### Finding the share of Pb replaced by Ag that gives Pb (fcc) a chosen bulk modulus

Using VASP with PBEsol, runs at several values of the share of Pb replaced by Ag are made until the bulk modulus of Pb (fcc) is within 4 GPa of 69 GPa. Runs are available only at the following settings: 0, 25, 50, 75 and 100 %.

The search starts at 75 %, which gives 87 GPa. The value is above the target, and a single run cannot tell the direction. A second run at 50 % gives 67 GPa. The result lies within the tolerance, and the search is finished.